Search over biaxial strain in the plane normal to [001] for a target pressure in Rh (fcc)

Goal: find the biaxial strain in the plane normal to [001] at which Rh (fcc) has a pressure of -4.1 GPa within 0.6 GPa, using r2SCAN calculations in the unnamed code. At settings other than -2.52, -2.33, +0.69 and +1.29 %, no runs can be done.

First run: -2.52 %, giving 8.9 GPa. So far the result is too high. Because stretching a crystal lowers the pressure in it, the search turns to -2.33 %. The run there gives 8.1 GPa. From the last two results, a straight line suggests roughly +0.57 %. The nearest choice is +0.69 %, which gives -2.1 GPa. A straight line through the last two runs reaches the target at about +1.28 %. The nearest available setting, +1.29 %, gives -3.7 GPa. This falls within the tolerance, so the search for -4.1 GPa ends with four runs.